Which of 11 crystals that contain chlorine reaches a minimum direct gap of 2.43 eV, to within 0.10 eV? Candidates are calculated in turn with HSE06 in VASP 6.6.1. Structural relaxation preceded these calculations and used PBEsol.

Each candidate comes with a known mean atomic mass, listed here.

| candidate | mean atomic mass (u) |
|---|---|
| In5Cl9 (R-3c) | 63.80 |
| Cs2GeCl6 (Fm-3m) | 61.24 |
| CuCl (rock salt) | 49.50 |
| LiCuCl2 (P4/mmm) | 35.35 |
| Au5PS4Cl2 (Cm) | 101.25 |
| Cs2TiBr2Cl4 (Imm2) | 68.37 |
| Na6CdCl8 (Fm-3m) | 35.60 |
| CsS3Cl (R3m) | 52.91 |
| Cs2TeCl6 (Fm-3m) | 67.35 |
| MgCl2 (Pnnm) | 31.74 |
| Cu2AgCl3 (I-4m2) | 56.89 |

The choice is guided by earlier results for crystals that contain chlorine: in these, a higher mean atomic mass mostly comes with a smaller minimum direct gap. The first candidate is Cs2TeCl6, with a minimum direct gap of 3.66 eV. The next candidate, Au5PS4Cl2, has a higher mean atomic mass of 101.25 u, chosen because the last result was too high. Its result is 2.42 eV. This crystal is the one sought, which ends the search after two runs.